The biaxial strain in the (0001) plane at which K6ZnTe4 (P6_3mc) reaches a set minimum direct gap

This section looks for the biaxial strain in the (0001) plane that gives K6ZnTe4 (P6_3mc) a minimum direct gap of 1.68 eV, within 0.01 eV. All runs use PBE in VASP. Calculations are available only at -2, -1, 0, +1 and +2 %.

A first calculation at −2 % yields 1.74 eV. The first run used an extreme setting. Its value was too high. Only settings on one side remain. The next run uses 0 %. It gives 1.62 eV. A linear estimate from the last two runs puts the target near −1.0 %. The closest setting that can be used is −1 %. The run there gives 1.68 eV. This is within the tolerance. The search ends here.